Finding the biaxial strain in the (11-20) plane that gives LaLuO3 (P3m1) a set mean nearest-neighbour distance

Target: a mean nearest-neighbour distance of 2.289 Å for LaLuO3 (P3m1), within 0.001 Å. Calculations with r2SCAN in VASP 6.6.1 search over biaxial strain in the (11-20) plane. Only the settings -1.6, -0.8, 0, +0.8 and +1.6 % are available for runs.

The first run, at +0.8 %, gives 2.292 Å. The value so far is too high. Since stretching a crystal usually moves its atoms apart, the next run uses 0 %, which gives 2.289 Å. That meets the target of 2.289 Å within tolerance. The search stops here, after two runs.